At which pressure does the lattice parameter c of Zr3Si3P8 (P-6) come to 3.4818 Å, within 0.0200 Å? Calculations with PBEsol in the unnamed code answer the question. Runs exist only at the following settings: 0, 5, 10 and 15 GPa.

The first run, at 0 GPa, gives 3.5557 Å.

The value so far is too high. Since pressure usually shortens the lattice parameters, the search moves to 5 GPa, which gives 3.4355 Å.

The search ends without a match. The target of 3.4818 Å lies between the results for the neighbouring settings 0 GPa and 5 GPa, yet both miss the tolerance. Of the two, 5 GPa comes closest with 3.4355 Å. Linear interpolation puts the target at roughly 3.1 GPa.